## Finding the pressure that gives BeO (wurtzite) a desired band gap

For BeO (wurtzite), the pressure is sought at which its band gap comes to 9.24 eV, within 0.05 eV, by means of HSE03 calculations performed with VASP 6.6.1. The geometries were not relaxed anew here, but taken from an earlier relaxation with PBEsol. Calculations are available only at 0, 5, 10 and 20 GPa, so the answer can be given only in terms of these settings.

Starting at 10 GPa, the first run returns 9.73 eV. This value is above the target, and to find out which way to proceed a second run is made at 20 GPa, which gives 10.16 eV.

The last two runs, joined by a straight line, suggest that the target lies at about -1.4 GPa. The next run therefore uses 0 GPa, the nearest setting available, and gives 9.25 eV. Since this agrees with the target of 9.24 eV within the tolerance, no further runs are needed.